### Finding the biaxial strain in the (001) plane that gives MoSiGe (P4/mmm) a set mean nearest-neighbour distance

At which biaxial strain in the (001) plane would the mean nearest-neighbour distance of MoSiGe (P4/mmm) come to 2.637 Å, within 0.001 Å? We answered this with MACE-MPA-0 runs in MACE 0.3.16. The available runs covered -0.75, 0, +0.75 and +1.5 % and no other settings.

The first run, at +1.5 %, gave 2.645 Å.
Because stretching a crystal usually moves its atoms apart, and the value so far was too high, we moved to 0 %. It gave 2.636 Å.
That result lay close enough to the target of 2.637 Å, so no further runs were made.
An interpolation between the runs placed exactly 2.637 Å at about +0.167 %.